### Search for a prescribed ionisation energy among films with (010) faces

PBE calculations in GPAW, one candidate at a time, are used to find which of 10 films with (010) faces reaches an ionisation energy of 7.66 eV within 0.10 eV. Each candidate's mean nearest-neighbour distance, taken from earlier calculations, is listed in the table.

```
candidate       crystal structure    film  mean nearest-neighbour distance (Å)
ZnAs(010)                    Pbca   3.7 Å                                2.434
ZrHfO4(010)                    Pc  15.9 Å                                2.035
Pb5TeS4(010)                 C2/m   8.6 Å                                2.777
Ga2Te3(010)                    Cc   6.4 Å                                2.600
Al2GaAs3(010)                Imm2  18.3 Å                                2.475
ZrHf2TiO8(010)               Cmm2  10.2 Å                                1.995
YTaO4(010)                   P2/c   5.5 Å                                1.954
Ga3Sb2As(010)                Imm2   6.4 Å                                2.576
Al2AsP(010)                    Cm   6.0 Å                                2.385
Mg4CdO5(010)                 Immm   6.6 Å                                2.147
```

For films with (010) faces, earlier results link a larger mean nearest-neighbour distance mostly to a lower ionisation energy. This guides the selection.

The first candidate, ZrHfO4(010), gives 7.21 eV. Since the value lies below the target, we turn to YTaO4(010), whose mean nearest-neighbour distance is smaller at 1.954 Å. It gives 7.64 eV. With this result, the crystal matching 7.66 eV is found.